### Setting the mean nearest-neighbour distance of AlN (wurtzite) by way of the thickness of a film with (10-10) faces

At which thickness of a film with (10-10) faces does the mean nearest-neighbour distance of AlN (wurtzite) reach 1.8460 Å, within 0.0020 Å? Calculations with r2SCAN in the unnamed plane-wave code should answer this. Keep in mind that runs are restricted to 8.1, 10.8, 13.5 and 16.2 Å.

We start at 8.1 Å and get 1.8167 Å. We started at the end of the range, and the result came out too low. That leaves settings on one side only. Next is 13.5 Å, which gives 1.8450 Å. That is within the tolerance, so the search stops here.